## Share of O replaced by S as a route to a target band gap in ZrO2 (Pnma)

Which share of O replaced by S gives ZrO2 (Pnma) a band gap of 0.95 eV, within 0.08 eV, is determined here by calculations with PBEsol in the unnamed code. Runs could be performed at 0, 25, 62.5 and 75 % and at no other settings.

At 0 %, the first run yields 2.83 eV. With the first run placed at the extreme end of the range and its result too high, the search could only move in one direction. 25 % was therefore tried next, giving 0.91 eV. Since this is within the tolerance of the target value, the search was complete after two runs. By interpolation, the value would be exactly 0.95 eV at about 24.5 %.